### Finding the biaxial strain in the (001) plane that gives Fe5Ni4Pt3 (Pm) a chosen density

At what biaxial strain in the (001) plane does the density of Fe5Ni4Pt3 (Pm) come to 11.53 g/cm³, give or take 0.03 g/cm³? This search answers the question with MACE-MPA-0 calculations run in MACE 0.3.16. Runs are available at -2.4, -1.2, 0, +1.2 and +2.4 % and at no other settings.

The search opens with a run at 0 %, which gives 11.90 g/cm³.

The value obtained so far is too high. Since stretching a crystal usually lowers its density, the next run uses +2.4 %, which gives 11.54 g/cm³. That meets the target: at +2.4 % the result is 11.54 g/cm³, found after two runs.